### Search over biaxial strain in the (001) plane for a chosen minimum optical phonon frequency of SnSiO4 (Cmmm)

The task is to find the biaxial strain in the (001) plane at which the minimum optical phonon frequency of SnSiO4 (Cmmm) reaches 120.3 cm⁻¹, within 0.7 cm⁻¹. Each run is an LDA calculation in CP2K. Runs are available only at the following settings: -1.5, -1, -0.5 and 0 %.

A first calculation at 0 % gives 135.1 cm⁻¹.

With the first run at an end of the range and its value too high, only one direction is left to explore. The workflow continues with -0.5 %: 130.0 cm⁻¹.

The last two runs define a straight line that meets the target at about -1.45 %. The nearest possible setting, -1.5 %, yields 120.3 cm⁻¹.

This is within the tolerance of the target, and the search ends after three runs.